**TiAlIrRu (P4mm): adjusting pressure to reach a chosen maximum zone-centre phonon frequency without LO shift**

We determine the pressure for which the maximum zone-centre phonon frequency without LO shift of TiAlIrRu (P4mm) equals 428.3 cm⁻¹ within 2.0 cm⁻¹, and we do so by running PET-OMat-S+D3(BJ) calculations in UPET. The calculations are possible at 0, 3, 6 and 9 GPa and at no other setting.

We begin with a run at 0 GPa, which gives 417.2 cm⁻¹. I start at one end of the range, and the result falls short. This leaves settings on one side only. With 6 GPa, the value becomes 432.8 cm⁻¹. A straight line through the last two runs reaches the target at about 4.3 GPa. The nearest available setting is 3 GPa, which gives 425.2 cm⁻¹. Settings 3 GPa and 6 GPa sit next to each other, and their results enclose 428.3 cm⁻¹. Neither one is close enough, so the search ends without a match. The nearest result comes from 3 GPa (425.2 cm⁻¹). Interpolating linearly between them gives about 4.2 GPa.